**Finding the pressure that gives Al3Co2Ag (Cm) a target lattice parameter a**

Using SevenNet at the SevenNet-0 level, we searched for the pressure giving Al3Co2Ag (Cm) a lattice parameter a of 9.043 Å, within 0.003 Å. Calculations can only be run at the following settings: 0, 1.5, 3 and 4.5 GPa.

The run at 0 GPa comes out at 9.066 Å. So far the result is too high, and pressure usually shortens the lattice parameters. That points to 1.5 GPa, which gives 9.043 Å. That is within the tolerance of the target, so the search stops here.